**A target band gap among crystals of three elements**

Among 10 crystals of three elements, we look for a band gap of 4.96 eV within 0.10 eV, computing each candidate with HSE03 in VASP 6.6.1. We take the crystal structures as relaxed with LDA and do not relax them again. The following table gives the known mean atomic mass of each candidate:

| candidate | mean atomic mass (u) |
|---|---|
| LaNbO4 (P-4m2) | 49.3 |
| In2AsP (P3m1) | 83.9 |
| PbTiO3 (P4mm) | 60.6 |
| GeSeS (Pc) | 61.2 |
| GaAlAs2 (R3m) | 61.6 |
| ScNbO4 (P2/c) | 33.6 |
| HfTiO4 (I-4m2) | 48.4 |
| MgSiO3 (R-3) | 20.1 |
| TiSnO4 (I-4m2) | 38.4 |
| Y3In5N8 (Cmm2) | 59.6 |

Among crystals of three elements, a higher mean atomic mass has mostly gone together with a smaller band gap in earlier results, and the search makes use of this.

Candidate one is TiSnO4, which yields 3.78 eV.

Since the result is too low, we go to a lower mean atomic mass: ScNbO4, at 33.6 u, gives 4.97 eV.

The result lies within the tolerance. We take this crystal as the answer and end the search.